## The minimum direct gap of crystals that contain indium and the choice of a suitable crystal

From 12 crystals that contain indium, a crystal is to be identified whose minimum direct gap is 0.64 eV, within 0.06 eV. The minimum direct gap is obtained one candidate at a time from LDA calculations in FLEUR MaX-R8.1. Prior to the calculations, each crystal structure had been relaxed with PBEsol. For each candidate, the already known mean atomic mass is listed below.

| candidate | structure | mean atomic mass (u) |
|---|---|---|
| Sc3InN4 | R-3m | 38.21 |
| LaInO3 | R-3c | 60.35 |
| AlIn3N4 | R-3m | 53.43 |
| AlInP2 | R3m | 50.94 |
| Sc2Al2InN5 | R-3m | 32.87 |
| GaInCu2O4 | P-3m1 | 46.95 |
| InBN2 | P-4m2 | 38.41 |
| Al5InSb6 | P3m1 | 81.69 |
| YScAl2In2N6 | P3m1 | 41.79 |
| GaIn3AsP3 | Pmm2 | 72.75 |
| Cs2InAgCl6 | Fm-3m | 70.12 |
| Y2AlInN4 | P2/m | 46.96 |

Among crystals that contain indium, the minimum direct gap has in earlier results mostly fallen as the mean atomic mass rises, and the search is guided accordingly.

1. The search begins with GaInCu2O4. Its minimum direct gap is calculated to be 0.98 eV.
2. The value is too high. Taking AlIn3N4 next, whose mean atomic mass is 53.43 u and thus higher, gives 0.94 eV.
3. As the value exceeds the target, the next candidate should have a higher mean atomic mass. This is LaInO3, at 60.35 u, which gives 2.93 eV.
4. The result for LaInO3 moved away from the target, contrary to the rule of thumb. The mean atomic mass is therefore not all that determines the result. The search continues. To lower the result, the search moves to a higher mean atomic mass: GaIn3AsP3, with 72.75 u, gives 0.26 eV.
5. A straight line through the last two results puts the target at a mean atomic mass of about 70.99 u. Of the crystals left, Cs2InAgCl6 comes nearest, with 70.12 u. It gives 0.65 eV.

The search is thus complete: this crystal meets the requirement within the tolerance.